Among 15 crystals of space group C2, we seek one whose formation energy equals −3.580 eV/atom within 0.100 eV/atom, evaluating the candidates one after another with LDA in VASP.

Earlier calculations provide the mean nearest-neighbour distance for every candidate, as summarised below.

| candidate | mean nearest-neighbour distance (Å) |
|---|---|
| In2Au2Se3S | 2.45 |
| Li2In2Se3S | 2.44 |
| Si3Ge3N8 | 1.75 |
| Tl2Cu2Se3S | 2.37 |
| In2Ag2Se3S | 2.50 |
| Mg8S3O5 | 2.04 |
| ScSbTe3 | 2.87 |
| Sc2AlGa2InN6 | 2.09 |
| Al2Ag2TeSe3 | 2.46 |
| Ga2Cu2Se3S | 2.30 |
| LaY2ScSi4O14 | 1.73 |
| LuY2ScTa4O16 | 1.95 |
| Ta2Nb2AsN3 | 2.25 |
| Cu2SeO | 2.04 |
| ZnGe2SnO7 | 1.81 |

The choice of candidates was guided by earlier results for crystals of space group C2, in which a larger mean nearest-neighbour distance mostly came with a higher formation energy.

For the first candidate, In2Ag2Se3S, the calculation gives −0.388 eV/atom.

This is too high, so a crystal with a smaller mean nearest-neighbour distance comes next: LaY2ScSi4O14, whose mean nearest-neighbour distance is 1.73 Å. It gives −3.573 eV/atom.

The search ends with LaY2ScSi4O14, whose result of −3.573 eV/atom meets the target of −3.580 eV/atom, after two runs.